# Crystals of space group P-3m1: search for a prescribed band gap

From a set of 9 crystals of space group P-3m1, a crystal with a band gap of 1.98 eV is sought, with a tolerance of 0.20 eV. The band gap is computed for one candidate at a time using evGW0@r2SCAN in VASP. The atomic positions and cell parameters were fixed at the result of a preceding relaxation with r2SCAN+D3(BJ).

The table below gives the known mean atomic mass of every candidate.

```
candidate  mean atomic mass (u)
TiP2O6F2                  22.16
Al2TeSe                   65.13
ZrHfS4                    66.33
TiN2O6F2                  19.08
TiAs2O6F2                 30.15
Ga2TeSe                   86.50
ZrSi3S8                   36.00
In2TeSe                  109.05
TiSb2O6F2                 38.67
```

Earlier results for crystals of space group P-3m1 show that those with a higher mean atomic mass mostly have a smaller band gap. This relation is used to guide the choice of candidates.

For Ga2TeSe, the first crystal considered, the calculation gives 1.63 eV. The value lies below the target. The search therefore moves to ZrHfS4, whose mean atomic mass of 66.33 u is lower, and obtains 1.97 eV. This crystal is therefore the one sought, and the search ends after two runs.